The question was at which biaxial strain in the (001) plane the effective hole mass of HfGeO4 (Cmmm) would be 1.731 mₑ, with a tolerance of 0.008 mₑ. It was answered by runs with LDA in VASP 6.6.1. The runs were restricted to the following settings: -1, 0, +1 and +2 %.

The first run, at 0 %, gave 1.615 mₑ. The result was too low, and by itself it could not show the direction to take. A run at +1 % followed and gave 1.662 mₑ. A linear estimate from the last two runs gave about +2.5 %, and the calculation was therefore made at +2 %, the nearest setting, yielding 1.726 mₑ. This lay within the tolerance, and no further settings were tried.